Which of 10 crystals that contain phosphorus has an effective electron mass of 0.32 mₑ, within 0.03 mₑ? The effective electron mass is calculated for one candidate at a time with revTPSS in VASP 6.6.1. Before these calculations, the structures had been relaxed with PBEsol, which is a different method.

The table below lists the band gap for each candidate. These values come from earlier calculations.

| candidate | structure | band gap (eV) |
|---|---|---|
| AlIn2AsP2 | P3m1 | 0.83 |
| Na6AsPSe4S4 | P1 | 1.21 |
| Al2PBr | Pmn2_1 | 1.46 |
| AlGa2P2N | I-4m2 | 0.68 |
| ZnGeP2 | I-42d | 1.19 |
| In4SbP3 | I-42m | 0.35 |
| Al5Sb2As2P | R3m | 0.62 |
| Al2AsPO8 | I-4 | 5.00 |
| Ga2InAsP2 | Imm2 | 0.90 |
| SrSnPCl | R3m | 1.24 |

Earlier results for crystals that contain phosphorus show that those with a larger band gap mostly have a larger effective electron mass. This rule guides the choice of the next candidate.

The first candidate is Ga2InAsP2. Its effective electron mass comes out as 0.07 mₑ.

This is too low, so the next candidate should have a larger band gap. We take SrSnPCl, whose band gap is 1.24 eV. It gives 0.44 mₑ.

From the last two results, a straight line points to a band gap near 1.13 eV. ZnGeP2 is nearest among those left, with 1.19 eV, and gives 0.34 mₑ.

The value is within the tolerance. This crystal is therefore the one sought, and the search ends after three runs.